**Picking one of the films that contain titanium by its ionisation energy**

Question: which of these 10 films that contain titanium reaches an ionisation energy of 7.3 eV, within 0.2 eV? We answer it with HSE06 in VASP 6.6.1, one candidate per run. The structures used here come from an earlier relaxation with r2SCAN, which is another method. We already know the band gap of every candidate from earlier calculations:

```
candidate	crystal structure	film	band gap (eV)
ZrTiO4(001)	C2/m	14.4 Å	4.16
HfTiS4(010)	Cmmm	8.4 Å	1.33
TiRhAs(110)	half-Heusler	10.3 Å	0.55
TiSnS4(110)	Imma	7.5 Å	1.44
SrCaTi2O6(100)	I-42m	8.1 Å	3.91
Sr2ZrTiO6(100)	I4/m	5.6 Å	5.06
TiSiC2(11-20)	P3m1	4.9 Å	1.18
TiGeO4(100)	I-4m2	3.7 Å	5.18
HfTiSe4(010)	P2_1/m	7.7 Å	1.58
TiO2(010)	Pbcn	5.6 Å	4.23
```

We use a trend from earlier results. In films that contain titanium, a larger band gap usually comes with a higher ionisation energy. The search begins with TiRhAs(110), which gives 4.3 eV. The result is too low, so we go to a larger band gap. The next candidate is ZrTiO4(001) (band gap 4.16 eV). We get 7.3 eV. The search ends here, after two runs. This is the crystal we looked for.